Among 11 crystals that contain carbon, a crystal is sought whose shear modulus is 91 GPa, within 6 GPa. Each candidate is calculated in turn with LDA, using SIESTA. Earlier calculations give the formation energy of each candidate, listed below.

```
candidate          formation energy (eV/atom)
GePbC2 (P-4m2)                         1.1029
TaC (zinc blende)                     -0.0790
GePbC2 (P-6m2)                         1.7501
ZrMoCN (R3m)                          -1.0854
Zr2CN (P4/mmm)                        -1.7476
SiSnC2 (R3m)                           0.4312
TiC (rock salt)                       -0.9980
Ga2CS (P3m1)                          -0.1062
SiC (P6_3mc)                          -0.2816
ZrTaC2 (P4/mmm)                       -0.8563
MoSiC2 (P-4m2)                         0.4140
```

For crystals that contain carbon, previous results indicate that the shear modulus is mostly lower where the formation energy is higher. Candidates are chosen accordingly. Starting with GePbC2 (P-6m2), the result is 38 GPa. This is too low, so a crystal with a lower formation energy is taken next: GePbC2 (P-4m2), whose formation energy is 1.1029 eV/atom. It gives 94 GPa. With the target at 91 GPa, this result is close enough, and the search concludes with this crystal.